At which biaxial strain in the (010) plane does the density of Sc4InN5 (Immm) reach 5.235 g/cm³, within 0.010 g/cm³? Calculations with PET-MAD-S 1.6 in UPET 0.3.1 answer this. Sampling is restricted to -1.6, -0.8, 0, +0.8 and +1.6 %, with nothing in between.

The search begins at −0.8 %, with a result of 5.301 g/cm³. Next is +0.8 %, chosen because stretching a crystal usually lowers its density and the value so far is too high. It gives 5.183 g/cm³. Following a straight line through the last two runs leads to about +0.09 %. At 0 %, nearest to that, the result is 5.242 g/cm³. The target of 5.235 g/cm³ is met within the tolerance, and the search is complete after three runs.